Using GPAW 26.7.0 at the PBE level, we searched for the strain along [110] under uniaxial stress giving BaSrTi2O6 (P4/mmm) a volume per atom of 12.614 Å³, within 0.009 Å³. Only -1, 0, +1 and +2 % can be used as settings for the runs.

We started at 0 %, which gives 12.671 Å³.

The current value is too high. As stretching a crystal usually gives it more volume, -1 % is the sensible next step, and it gives 12.612 Å³.

That meets the tolerance, and the search finishes after two runs.